One at a time, candidates from 9 crystals of space group P2/m are calculated with PET-OMAD-S in UPET, until one shows a Young's modulus of 159 GPa within 10 GPa.

For each candidate, the mean nearest-neighbour distance is already known from earlier calculations:

| candidate | mean nearest-neighbour distance (Å) |
|---|---|
| BaMg2N2 | 2.1915 |
| Sn2Pb2P2BrCl | 2.8876 |
| Sc4Al2GaInN8 | 2.1439 |
| Al5Cd | 2.8429 |
| Cu5Pt | 2.5104 |
| NbMo3 | 2.7271 |
| NbVMo2 | 2.6692 |
| Ag3PdSn4 | 2.7465 |
| ZrTi2N3 | 2.1411 |

Among crystals of space group P2/m, a larger mean nearest-neighbour distance has mostly gone with a lower Young's modulus in earlier results, and the search uses this as a guide.

1. The first candidate is Sn2Pb2P2BrCl, with a Young's modulus of 45 GPa.
2. That is too low, so a crystal with a smaller mean nearest-neighbour distance comes next: NbVMo2, whose mean nearest-neighbour distance is 2.6692 Å. It gives 161 GPa.

This is the crystal the search was looking for, found after two runs.